The aim is to identify the share of Co replaced by Pd for which Co (hcp) exhibits a volume per atom of 14.6 Å³ within 0.2 Å³. The calculations employ PBEsol as implemented in VASP. The set of settings at which runs were possible comprises 0, 37.5, 50, 75 and 100 % and no others.

A first calculation is made at 50 %, giving 12.7 Å³. The result falls short of the target. As the direction of the dependence is not yet known, a further run at 0 % is performed, yielding 10.3 Å³. A straight line through the last two runs reaches the target at approximately 90 %. The nearest available setting, 100 %, gives 14.6 Å³. The value thus meets the target of 14.6 Å³ within the stated tolerance, and the search ends here after three runs.